Which of 10 films with (11-20) faces has a density of states near the Fermi level of 0.41 states/eV per atom, within 0.03 states/eV per atom? The density of states near the Fermi level is calculated for one candidate at a time with PBEsol in Quantum ESPRESSO. Previous calculations supply the mean nearest-neighbour distance for all candidates. They are listed below.

| candidate | crystal structure | film | mean nearest-neighbour distance (Å) |
|---|---|---|---|
| W2MoN3(11-20) | P-6m2 | 7.1 Å | 2.0998 |
| Nb2PC(11-20) | P6_3/mmc | 4.9 Å | 2.2248 |
| SrHfB2C2(11-20) | P-3m1 | 4.4 Å | 1.9444 |
| HfNbCN(11-20) | P-6m2 | 7.4 Å | 2.0924 |
| CoAg(11-20) | WC type | 6.7 Å | 2.4415 |
| SrLa(11-20) | WC type | 7.7 Å | 3.5519 |
| MoB2(11-20) | P6/mmm | 6.0 Å | 1.9264 |
| NbCu(11-20) | NiAs type | 6.0 Å | 2.4165 |
| Cr2SbTe(11-20) | P-6m2 | 6.0 Å | 2.6579 |
| NbN(11-20) | NiAs type | 8.9 Å | 2.1055 |

Earlier results for films with (11-20) faces show that those with a larger mean nearest-neighbour distance mostly have a higher density of states near the Fermi level. This trend guides the choice of the next candidate.

Starting with Nb2PC(11-20), we obtain 0.53 states/eV per atom.

Too high a result points to a crystal with a smaller mean nearest-neighbour distance. The choice is NbN(11-20), with 2.1055 Å. It yields 0.41 states/eV per atom.

This value is close enough to the target of 0.41 states/eV per atom. The search among the crystals ends here.